I searched 8 crystals that contain rubidium for a minimum direct gap of 2.373 eV, allowing 0.100 eV. The calculations were made with r2SCAN+D3(BJ) in VASP 6.6.1, one candidate after another. For the structures themselves, I relied on an earlier relaxation with r2SCAN.

The table below lists the mean atomic mass of each candidate, which was known beforehand:

| candidate | structure | mean atomic mass (u) |
|---|---|---|
| RbCaCO3F | P-6m2 | 29.2 |
| RbZnCO3F | P-6m2 | 32.8 |
| RbHgCO3F | P-6m2 | 52.2 |
| Rb3K3Bi2 | P-6m2 | 99.0 |
| CsRbGe2Br6 | Pm | 84.3 |
| Rb2SnBr6 | Fm-3m | 85.5 |
| RbCdCO3F | P-6m2 | 39.6 |
| RbBSe3 | P2_1/c | 66.6 |

To choose the next candidate, I relied on earlier results for crystals that contain rubidium: those with a higher mean atomic mass mostly show a smaller minimum direct gap.

The search began with RbHgCO3F, which gave 0.680 eV.

Since this falls short of the target, I turned to a crystal with a lower mean atomic mass, namely RbCaCO3F (29.2 u), and obtained 4.966 eV.

On a straight line through the two latest results, the target corresponds to a mean atomic mass of about 43.1 u. Among the remaining crystals, RbCdCO3F is closest at 39.6 u. It gave 2.387 eV.

This result, 2.387 eV for RbCdCO3F, is within the tolerance, so the search ended after three runs.